We seek, among 8 crystals of space group F-43m that contain lanthanum, a crystal whose elastic constant C12 is 10.5 GPa, to within 1.0 GPa. Candidates are calculated one after another with PET-MAD-S 1.6 in UPET. Earlier calculations give the mean nearest-neighbour distance of every candidate. These values are collected in the following table.

| candidate | mean nearest-neighbour distance (Å) |
|---|---|
| BaLaMg4 | 3.370 |
| BaLaCd4 | 3.237 |
| SrLaCd4 | 3.203 |
| LaYMgOs | 3.125 |
| BaLaAg4 | 3.111 |
| KLaCd4 | 3.211 |
| BaLi4La | 3.320 |
| CaLaCd4 | 3.163 |

Among crystals of space group F-43m that contain lanthanum, a larger mean nearest-neighbour distance has in earlier results mostly gone together with a lower elastic constant C12. The search draws on this tendency.

A first calculation for SrLaCd4 gives an elastic constant C12 of 27.6 GPa.

Too high a result points to a crystal with a larger mean nearest-neighbour distance. The choice is BaLi4La, with 3.320 Å. It yields 10.7 GPa.

This lies within the tolerance. This crystal is the one that was sought.